The task was to find which of 14 crystals of three elements has a minimum direct gap of 4.1 eV, within 0.1 eV. The minimum direct gap was calculated for one candidate at a time with PBE in ABINIT.

The table below records the formation energy of each candidate, as obtained in earlier calculations.

| candidate | structure | formation energy (eV/atom) |
|---|---|---|
| MgZnO2 | R-3m | -1.97 |
| Li4AgCl5 | I4/mmm | -1.56 |
| ZrGeO4 | Cmmm | -2.39 |
| CuAsS2 | P3m1 | -0.11 |
| Sc2ZnO4 | spinel | -2.90 |
| Zr3HfS8 | P-4m2 | -1.33 |
| MgSiN2 | I-42d | -1.15 |
| LaAlO3 | R-3c | -3.28 |
| Ca2AsF | P-3m1 | -1.84 |
| GaB2P3 | I-4m2 | -0.23 |
| CdPb3Se4 | R-3m | -0.55 |
| Sc5AlN6 | P31m | -1.70 |
| SrHfO3 | P4mm | -3.30 |
| SnSiO4 | I-4 | -1.99 |

Previous results for crystals of three elements had shown that a higher formation energy was mostly accompanied by a smaller minimum direct gap, and the next pick was based on this.

A first calculation for ZrGeO4 returned 1.3 eV.

With the result too low, the search moved to a lower formation energy: LaAlO3 (-3.28 eV/atom), which gave 4.1 eV.

This crystal satisfied the criterion, and the search was closed.